# Finding a crystal with a given band gap among crystals that contain chlorine

Which of 11 crystals that contain chlorine has a band gap of 4.697 eV, within 0.200 eV? We calculate the band gap with LDA in FLEUR MaX-R8.1, one candidate at a time. All calculations start from structures previously relaxed with PBEsol.

The table gives the known mean atomic mass of every candidate.

```
candidate	structure	mean atomic mass (u)
LaClO	P4/nmm	63.45
Cs2GeSnCl6	P4/mmm	66.99
LiInCl4	R-3m	43.93
Na2CdCl4	Pbam	42.88
Li6IBrCl4	Cmmm	32.52
CsAuI2Cl	I4/mmm	123.83
ZrNbCl6	Fm-3m	49.60
PbCl2	rutile	92.70
Rb2PtCl6	Fm-3m	64.30
Rb2TiCl6	Fm-3m	47.94
Na3Li3Br2Cl4	C2/m	32.62
```

For crystals that contain chlorine, earlier results suggest that the band gap is mostly smaller where the mean atomic mass is higher. We use this as a guide. The search begins with PbCl2, for which the band gap is 2.785 eV. Because the last result is too low, the next choice is LaClO, a crystal with a lower mean atomic mass (63.45 u). It gives 3.856 eV. We next take Na2CdCl4, whose mean atomic mass of 42.88 u is closest to the linear estimate of 40.48 u from the last two results. It gives 3.433 eV. Contrary to the rule of thumb, Na2CdCl4 takes us away from the target. More than the mean atomic mass is at play, so the search continues. Because the last result is too low, the next choice is Li6IBrCl4, a crystal with a lower mean atomic mass (32.52 u). It gives 4.854 eV. This matches the target of 4.697 eV within the tolerance, so this crystal is the one we were looking for, found after four runs.